This memo reports a search for the pressure at which BaZnF4 (R-3m) has a mean nearest-neighbour distance of 2.190 Å, to within 0.005 Å. All runs use PBEsol in GPAW. Only the following settings can be checked: 0, 5, 10 and 15 GPa.

At 0 GPa, the starting point, the result is 2.220 Å. The value so far is too high. Since pressure usually brings the atoms closer together, the next run moves to 10 GPa, which gives 2.161 Å. From the last two points, a linear estimate places the target at about 5.1 GPa. The run at 5 GPa, the closest setting, returns 2.190 Å. This lies within tolerance of the target of 2.190 Å, and the search ends after three runs.